Al4Ga2Sb3As3 (Pm): setting the maximum zone-centre vibration frequency by share of As replaced by P

Using the unnamed code with PBEsol, we look for the share of As replaced by P at which the maximum zone-centre vibration frequency of Al4Ga2Sb3As3 (Pm) comes to 356.41 cm⁻¹, to within 3.00 cm⁻¹. Sampling is restricted to 0, 33.3, 66.7 and 100 %, with nothing in between.

With 100 % as the starting point, the value is 413.51 cm⁻¹. Starting from an extreme setting gave a value that was too high. That leaves settings on one side only, and 66.7 % comes next, with a result of 407.77 cm⁻¹. Still short of the target, so the search continues to 33.3 %: 407.30 cm⁻¹. Moving further in the same direction, a run at 0 % yields 355.96 cm⁻¹. This falls within the tolerance, so the search for 356.41 cm⁻¹ ends with four runs. Between the runs, an interpolation places exactly 356.41 cm⁻¹ at about 0.3 %.